**Crystals that contain indium: crystal with a given band gap**

Question: which of the 10 crystals that contain indium has a band gap of 0.186 eV, within 0.030 eV? The band gap is calculated with revPBE+D3(BJ) in VASP, one candidate at a time. Structural relaxation was done separately, with PBE+D3(BJ). The mean atomic mass of each candidate is already known:

```json
[
  {"candidate": "Al3GaIn4Se6S2", "structure": "P3m1", "mean atomic mass (u)": 72},
  {"candidate": "GaIn3Se2S2", "structure": "P3m1", "mean atomic mass (u)": 80},
  {"candidate": "AlGa2InS6", "structure": "Cm", "mean atomic mass (u)": 47},
  {"candidate": "AlGa3In4Se6S2", "structure": "P3m1", "mean atomic mass (u)": 77},
  {"candidate": "Al2In2Se3S", "structure": "P3m1", "mean atomic mass (u)": 69},
  {"candidate": "GaIn3S4", "structure": "P3m1", "mean atomic mass (u)": 68},
  {"candidate": "GaIn3Se4", "structure": "P3m1", "mean atomic mass (u)": 91},
  {"candidate": "Ga2In2Se3S", "structure": "P3m1", "mean atomic mass (u)": 80},
  {"candidate": "AlGaIn2Se3S", "structure": "P3m1", "mean atomic mass (u)": 74},
  {"candidate": "GaIn3Te4", "structure": "P3m1", "mean atomic mass (u)": 116}
]
```

Trend for crystals that contain indium from earlier results: higher mean atomic mass, mostly smaller band gap. The candidates are chosen accordingly. First, AlGa3In4Se6S2. Result: 0.628 eV. The result exceeds the target. Next: GaIn3Se4, whose mean atomic mass is higher (91 u). Result: 0.438 eV. The linear estimate for the mean atomic mass is about 110 u, and of the remaining candidates GaIn3Te4 comes nearest, with 116 u. It gives 0.205 eV. This crystal is the one sought, and the search ends.